Which of 12 crystals of four elements has an effective electron mass of 0.457 mₑ, within 0.030 mₑ? We calculate the effective electron mass with PBE in SIESTA 5.4.2, one candidate at a time. A prior relaxation with PBEsol supplies the structures used here.

Earlier calculations supply the minimum direct gaps listed here for all candidates.

```
candidate         minimum direct gap (eV)
ZnCdSi2O6 (R3)                       3.23
Y2GaBN4 (P3m1)                       1.25
Y2AlInN4 (R3m)                       1.35
InGaZnO4 (R3m)                       1.35
Al4CdSnO8 (C2/m)                     1.34
YSc2AlN4 (I-4m2)                     0.37
ScInCd3O6 (R3m)                      0.64
ZrHfGe2O8 (Pmm2)                     1.18
La2YScO6 (P3m1)                      3.74
Sc2Zn2CdO6 (R3m)                     1.53
BaTiAl2O6 (R32)                      1.67
K2TiMoO6 (Amm2)                      1.35
```

Earlier results on crystals of four elements guide the selection. Where the minimum direct gap is larger, the effective electron mass is mostly larger as well.

We start with ScInCd3O6. Its effective electron mass comes out as 0.168 mₑ. The result stays under the target. The next candidate, Al4CdSnO8, has a larger minimum direct gap (1.34 eV) and gives 0.793 mₑ. A linear estimate points to a minimum direct gap of roughly 0.96 eV. The closest remaining candidate is ZrHfGe2O8, with 1.18 eV. It yields 0.442 mₑ. The result matches the target of 0.457 mₑ within the tolerance. This is the crystal the search looks for.